Which biaxial strain in the (11-20) plane brings the mean nearest-neighbour distance of Zn (hcp) to 2.590 Å, give or take 0.002 Å? The calculations below, done with PBEsol in GPAW 26.7.0, settle it. The available runs are at 0, +0.75, +1.5 and +2.25 %, and computing at any other setting was not possible.

The first run, at 0 %, gives 2.609 Å.

With the first run at the end of the range already too high, the search could only move one way. Running +1.5 % gave 2.595 Å.

The last two results, joined by a straight line, hit the target at roughly +2.04 %. So next is +2.25 %, giving 2.587 Å.

The search ends without a match. Results for +1.5 % and +2.25 % bracket 2.590 Å, yet both miss the tolerance. Of the two, +2.25 % is closer (2.587 Å). A linear estimate puts the target at about +1.97 %.